Finding the biaxial strain in the (100) plane that gives BaTiO3 (Amm2) the wanted refractive index

Using PBEsol in VASP 6.6.1, I searched for the biaxial strain in the (100) plane at which the refractive index of BaTiO3 (Amm2) equals 2.478, within a tolerance of 0.008. Please keep in mind that the runs are restricted to -2, -1, 0, +1 and +2 %.

The first run, at -1 %, gave 2.497. The result is too high, but a single run cannot indicate the direction. A second run at 0 % gave 2.455. The search ends without a suitable setting. Between the neighbouring settings -1 % and 0 %, the results enclose 2.478, yet both fall outside the tolerance. The nearest is -1 %, at 2.497, and linear interpolation places the target at roughly -0.5 %.